For NaCNO (R3m), the pressure is to be found at which the band gap equals 5.07 eV within 0.01 eV. Runs are made with r2SCAN in VASP. No settings other than 0, 2, 4 and 8 GPa are available for runs.

The first run, at 0 GPa, gives 5.00 eV. At the outermost setting used in the first run, the value came out too low, which leaves only the settings on one side. Of these, 4 GPa is taken next and gives 5.13 eV.

A linear estimate from the last two results places the target near 2.2 GPa. The closest setting available is 2 GPa, which yields 5.07 eV. Agreement with the target within the tolerance is reached, and the search is closed, three runs having been made.